Our goal: tune the thickness of a film with (110) faces until the net spin moment per atom of FeCoPd (I4mm) comes to 1.78 μB, to within 0.01 μB. Each run is a PBEsol calculation done in SIESTA. The settings we can run are 3.9, 5.8, 7.8 and 9.7 Å, and those are the only ones available to us.

At 5.8 Å, our first calculation comes out at 1.69 μB.

That falls short of the target. Since one run can't show the direction, we also try 7.8 Å, which gives 1.66 μB.

The last step took us further from the target, so we switch sides and run at 3.9 Å. The result is 1.78 μB.

That is within the tolerance of the target, so the search ends here.